Target: an effective hole mass of 3.339 mₑ, within 0.090 mₑ, from a pool of 8 crystals of two elements. Each run covers one candidate, using rSCAN in VASP 6.6.1.

Earlier calculations give the band gap of each candidate, listed below.

| candidate | structure | band gap (eV) |
|---|---|---|
| BaSe | rock salt | 2.35 |
| AlP | zinc blende | 1.91 |
| RbO | Immm | 2.25 |
| Li3Sb | P6_3/mmc | 0.80 |
| SiC | zinc blende | 1.74 |
| GeO2 | R32 | 4.08 |
| PbCl2 | fluorite | 3.78 |
| SiO2 | I-42d | 6.55 |

For crystals of two elements, earlier results mostly pair a larger band gap with a larger effective hole mass. Candidates are picked with this in mind.

For BaSe, the first candidate, the result is 0.526 mₑ.

With the result too low, we turn to SiO2, which has a larger band gap (6.55 eV). Result: 3.372 mₑ.

This crystal is the one sought, so the search ends after two runs.